Screening hydrogen interstitials by defect formation energy

The aim is to find, among 9 hydrogen interstitials, one with a defect formation energy of 0.931 eV, within 0.030 eV. Candidates are calculated one by one with PET-MAD-S 1.6+D3(BJ) in UPET 0.3.1. Below is the maximum shift of a host atom for each candidate, as found in earlier calculations.

| candidate | crystal structure | defect | max. shift of a host atom (Å) |
|---|---|---|---|
| SnSe2 | CdI2 type | H interstitial, cell of 28 atoms | 0.23 |
| Ga4Te2SeS | P3m1 | H interstitial, cell of 33 atoms | 0.67 |
| Sb4Te3Se3 | P-1 | H interstitial, cell of 31 atoms | 0.32 |
| Mo4Se3S5 | Pm | H interstitial, cell of 25 atoms | 0.02 |
| Ga4Se3S | P3m1 | H interstitial, cell of 33 atoms | 0.46 |
| CdHg3Te4 | R3m | H interstitial, cell of 33 atoms | 0.66 |
| GaIn2As3 | P3m1 | H interstitial, cell of 25 atoms | 0.45 |
| NbP | I4_1md | H interstitial, cell of 37 atoms | 0.03 |
| Sn2SeS3 | Ima2 | H interstitial, cell of 25 atoms | 0.18 |

Earlier results for hydrogen interstitials suggest that a larger maximum shift of a host atom usually comes with a higher defect formation energy. The search uses this. The H interstitial in Mo4Se3S5 comes first. Its defect formation energy is 0.521 eV. Below the target. The H interstitial in Sb4Te3Se3 has a larger maximum shift of a host atom, 0.32 Å, and gives 0.849 eV. By a straight line through the two latest results, the target lies near a maximum shift of a host atom of 0.40 Å. The H interstitial in GaIn2As3, at 0.45 Å, is nearest and gives 0.911 eV. A match. Search finished after three runs.